The aim was to find, among 12 crystals that contain zinc, a crystal whose formation energy is -0.5784 eV/atom to within 0.0800 eV/atom. Each candidate was calculated separately using WC in GPAW 26.7.0. The volume per atom of each candidate is known from earlier calculations and is listed below.

<table>
<tr><th>candidate</th><th>volume per atom (Å³)</th></tr>
<tr><td>ZnSnSb2 (I-42d)</td><td>30.91</td></tr>
<tr><td>MgZn3S4 (P-43m)</td><td>20.02</td></tr>
<tr><td>HfZn2GeO6 (R3)</td><td>10.54</td></tr>
<tr><td>MgZnCdS3 (P3m1)</td><td>22.08</td></tr>
<tr><td>CaZnO2 (R3m)</td><td>14.44</td></tr>
<tr><td>ZnHgSe2 (P3m1)</td><td>25.55</td></tr>
<tr><td>ZnCdSn2Sb4 (I-4)</td><td>32.35</td></tr>
<tr><td>ZnCdSe2 (R3m)</td><td>25.10</td></tr>
<tr><td>BaSrZnWO6 (F-43m)</td><td>12.87</td></tr>
<tr><td>ZnCdHgTe3 (Imm2)</td><td>31.97</td></tr>
<tr><td>Zr2TiZn (P4/mmm)</td><td>18.85</td></tr>
<tr><td>Zn2SeS (Pmc2_1)</td><td>20.70</td></tr>
</table>

As a guide, earlier results for crystals that contain zinc suggest that a larger volume per atom usually goes with a higher formation energy, and candidates are chosen on that basis.

The first candidate is MgZn3S4, with a calculated formation energy of -0.9708 eV/atom. Too low, so MgZnCdS3 was next, as its volume per atom of 22.08 Å³ is larger. The result was -0.9449 eV/atom. The value is too low. Moving to a larger volume per atom, the next candidate was ZnCdSe2, with 25.10 Å³, and it gave -0.5948 eV/atom. With this result, the crystal sought has been found, after three runs.